**Target effective electron mass in crystals of space group P4/mmm that contain oxygen**

Among 12 crystals of space group P4/mmm that contain oxygen, the target is an effective electron mass of 0.427 mₑ to within 0.020 mₑ. Calculations use PBE in FLEUR and treat one candidate at a time. The structures had been relaxed with PBEsol before these calculations. For each candidate, the band gap is known from earlier calculations:

```
candidate,band gap (eV)
CaZr2SnO6,2.703
LiGaO2,1.128
BaCaTi2O6,1.874
La2AlGaO6,3.481
Cs2TaNbO6,1.404
HfSnPb2O6,2.515
LuYAl2O6,2.986
MgZnO2,1.657
BaHf2PbO6,3.459
SrSn2PbO6,1.480
YBi2ClO4,1.427
Lu2ScAlO6,2.733
```

Earlier results for crystals of space group P4/mmm that contain oxygen show that those with a larger band gap mostly have a larger effective electron mass. This guides the choice of candidates. The first candidate is BaHf2PbO6, with an effective electron mass of 0.823 mₑ. Since the value is above the target, the next candidate has a smaller band gap: BaCaTi2O6 at 1.874 eV, giving 0.566 mₑ. The result exceeds the target. Moving to a smaller band gap, we take Cs2TaNbO6 (1.404 eV), which gives 0.415 mₑ. The search therefore ends: this is the crystal sought.